Using HSE06 in the unnamed code, we calculate the minimum direct gap of 10 crystals of space group P2_1/c one at a time until we find one that reaches 1.18 eV within 0.20 eV. All crystal structures had first been relaxed with PBEsol, and the calculations were then carried out on those structures. As a guide, the following table gives the known mean atomic mass of each candidate.

```json
[
  {"candidate": "ZrTiO4", "mean atomic mass (u)": 34},
  {"candidate": "TiO2", "mean atomic mass (u)": 27},
  {"candidate": "LiBiO3", "mean atomic mass (u)": 53},
  {"candidate": "TiSnPb2O6", "mean atomic mass (u)": 68},
  {"candidate": "HfO2", "mean atomic mass (u)": 70},
  {"candidate": "ZrO2", "mean atomic mass (u)": 41},
  {"candidate": "ZrSiO4", "mean atomic mass (u)": 31},
  {"candidate": "CO2", "mean atomic mass (u)": 15},
  {"candidate": "FeAsS", "mean atomic mass (u)": 54},
  {"candidate": "FeSbTe", "mean atomic mass (u)": 102}
]
```

Our choice is guided by earlier results for crystals of space group P2_1/c, in which a higher mean atomic mass mostly went along with a smaller minimum direct gap. Beginning with CO2, we find a minimum direct gap of 8.56 eV. As the last result is too high, we pick FeSbTe, whose mean atomic mass of 102 u is higher, and find 1.07 eV. That falls within the tolerance, so the search ends here with this crystal after two runs.